# Setting the lattice parameter a of Na6CS (Pmmm) by varying the pressure

The question is which pressure gives Na6CS (Pmmm) a lattice parameter a of 4.654 Å, with a tolerance of 0.010 Å. PBEsol calculations in SIESTA 5.4.2 settle it. Only the settings 0, 1.5, 3 and 4.5 GPa are available for calculation, and no values in between can be run.

At 0 GPa, the first calculation gives 4.852 Å.

It is known that pressure usually shortens the lattice parameters. Because the current value is too high, the next run used 1.5 GPa and obtained 4.737 Å.

A straight line through the last two runs reaches the target at about 2.6 GPa. The nearest available setting, 3 GPa, gives 4.651 Å.

This is within the tolerance. The search is complete after three runs.

For reference, the runs described so far are listed below in the order of their execution.

| pressure (GPa) | a (Å) |
|---|---|
| 0 | 4.852 |
| 1.5 | 4.737 |
| 3 | 4.651 |